Formation energy of crystals of three elements: selection of a candidate

The formation energy of 16 crystals of three elements is calculated one candidate after another with PBE+U in VASP, until one is within 0.100 eV/atom of -3.609 eV/atom. The following table gives the known mean atomic mass of every candidate.

| candidate | structure | mean atomic mass (u) |
|---|---|---|
| Gd4Al16Ni3 | P4/mmm | 53.8 |
| Gd2In3Ru2 | Pnma | 123.0 |
| KNi2F6 | C2/c | 30.1 |
| Gd3FeCo | C2/m | 117.3 |
| GdZrPt6 | P6_3/mmc | 177.4 |
| NaNi2O3 | C2/m | 31.4 |
| Gd4InCo | F-43m | 133.8 |
| MnPdO3 | Pmma | 41.9 |
| Gd3Au5Ru | R-3 | 173.1 |
| CrAl2F9 | P-3m1 | 23.1 |
| Ta2Ni2O7 | Ima2 | 53.8 |
| Li5EuIn | Pnma | 43.1 |
| ErMn2F8 | I-42m | 39.0 |
| Sm2Gd3Si10 | P6/mmm | 70.2 |
| GdCo6Si6 | P6/mmm | 52.3 |
| Mn4Co3O8 | C2/m | 35.0 |

For crystals of three elements, earlier results indicate that the formation energy is mostly higher when the mean atomic mass is higher. This rule guided the next choice.

The search begins with ErMn2F8, which gives -3.404 eV/atom.

The value is above the target, and KNi2F6, with a lower mean atomic mass of 30.1 u, is tried next. It gives -2.349 eV/atom.

For KNi2F6, the result moved away from the target despite the rule of thumb. This indicates that mean atomic mass alone is not decisive. Since the value is too high, the next candidate should have a lower mean atomic mass. CrAl2F9 (23.1 u) is chosen and gives -3.594 eV/atom.

With this result the search is complete: this crystal is the one required.